The aim was to find the biaxial strain in the (0001) plane at which the band gap of Al3In2N5 (R-3m) reached 1.69 eV, within 0.02 eV. This was done with LDA calculations in CP2K. Before these calculations, the structures had been relaxed using PBE. Runs were possible at -1.2, 0, +1.2 and +2.4 % and at no intermediate or further settings.

Starting at 0 %, the first result was 1.83 eV. The value was too high. Since one run alone did not show which way to go, a second run followed at +2.4 %, giving 1.52 eV. A straight line through the last two runs reached the target at about +1.1 %. The nearest available setting was +1.2 %, which gave 1.68 eV. This was within the tolerance, and the search ended there.

For reference, the runs were gathered in the following table in chronological order.

| strain (%) | band gap (eV) |
|---|---|
| 0 | 1.83 |
| 2.4 | 1.52 |
| 1.2 | 1.68 |